Search over biaxial strain in the (001) plane for a target volume per atom of Zn4Te3S (P-43m)

Target: volume per atom of Zn4Te3S (P-43m) equal to 25.29 Å³, within 0.03 Å³. The biaxial strain in the (001) plane needed is found from PET-OMAD-S calculations in UPET. No settings other than -2.4, -1.6, -0.8 and 0 % can be run.

Starting at 0 %, a value of 25.64 Å³ is found.
The value so far is too high. Since stretching a crystal usually gives it more volume, the next setting was taken on the side this indicates: -1.6 %, which gave 25.28 Å³.
The value is within the tolerance, and the search was stopped here, after two runs.